### Finding the pressure that gives HfSi2O6 (C222) a set lattice parameter a

At which pressure does the lattice parameter a of HfSi2O6 (C222) reach 5.116 Å, within 0.010 Å? SevenNet-0 calculations in SevenNet answer this. No setting other than 0, 4, 8 and 12 GPa can be run.

A first calculation at 4 GPa yields 5.145 Å.

So far the result is too high, and pressure usually shortens the lattice parameters. The search therefore moves to 8 GPa and obtains 5.097 Å. Between the neighbouring settings 4 GPa and 8 GPa the result passes 5.116 Å, yet both miss the tolerance. The nearer is 8 GPa at 5.097 Å, and interpolating between them gives roughly 6.4 GPa.